The target is a density of 4.69 g/cm³ (within 0.03 g/cm³) for RbPbI2Br (P4/mmm). Calculations with PBE in ABINIT locate the required pressure. We considered exclusively the values 0, 1, 2 and 3 GPa.

Initially, at 0 GPa, the value is 4.25 g/cm³. Because pressure raises the density, a result that is too low points to 2 GPa as the next setting. This run gives 4.70 g/cm³. The result agrees with the target of 4.69 g/cm³ within the tolerance, and the search is complete. The interpolated setting for exactly 4.69 g/cm³ is about 1.96 GPa.